Searching among crystals that contain fluorine for a chosen volume per atom

The search covers 11 crystals that contain fluorine, with the goal of a volume per atom of 11.05 Å³ within 0.40 Å³. One candidate at a time is calculated with PBEsol, run in Quantum ESPRESSO 7.5.

The mean atomic mass of each candidate is known beforehand and appears in the table below.

| candidate | mean atomic mass (u) |
|---|---|
| Hg3PbF8 (Pm-3m) | 80.1 |
| NaMgF3 (cubic perovskite) | 20.9 |
| Ca2BeF6 (Immm) | 22.6 |
| HfCuF6 (P-1) | 44.5 |
| BaCdPF (P4/nmm) | 74.9 |
| NbOF2 (P4/mmm) | 36.7 |
| CoF3 (ReO3 type) | 29.0 |
| YScF6 (Fm-3m) | 31.0 |
| KLiF2 (P4/mmm) | 21.0 |
| Li2MnF6 (P-3m1) | 20.3 |
| Rb4I3F (Pm-3m) | 92.7 |

Earlier results for crystals that contain fluorine show that those with a higher mean atomic mass mostly have a larger volume per atom. This trend guides the choice of the next candidate.

For NbOF2, the first candidate, the result is 15.83 Å³.

The result lies above the target, so the next choice is KLiF2, with a lower mean atomic mass of 21.0 u. This gives 14.84 Å³.

As the result exceeds the target, we turn to a crystal with a lower mean atomic mass, namely Li2MnF6 (20.3 u), which yields 10.19 Å³.

The result lies below the target, so the next choice is NaMgF3, with a higher mean atomic mass of 20.9 u. This gives 11.93 Å³.

No untried candidate has a mean atomic mass between 20.3 u and 20.9 u, which is the range that the results and the search rule point to. The nearest value found was 10.19 Å³, for Li2MnF6. For this reason the search is closed without a match.